# Biaxial strain in the (001) plane required for a target density in BaCaTi2O6 (Imm2)

This section determines the biaxial strain in the (001) plane for which BaCaTi2O6 (Imm2) has a density of 5.006 g/cm³, with a tolerance of 0.010 g/cm³. The calculations were done with VASP 6.6.1 at the PBEsol level. Permitted settings for the runs: -2, -1, 0, +1 and +2 %.

At -1 %, the calculated value is 5.068 g/cm³. The current result is too high. Since stretching a crystal usually lowers its density, the next run uses +1 %, on the side this indicates. It gives 4.939 g/cm³. The linear estimate is 0.0 %. The next run is therefore at 0 %, and it gives 5.005 g/cm³. At 0 %, the value of 5.005 g/cm³ meets the target. No further runs are needed.

All runs are summarised below in the order of execution.

<table>
<tr><th>strain (%)</th><th>density (g/cm³)</th></tr>
<tr><td>-1</td><td>5.068</td></tr>
<tr><td>1</td><td>4.939</td></tr>
<tr><td>0</td><td>5.005</td></tr>
</table>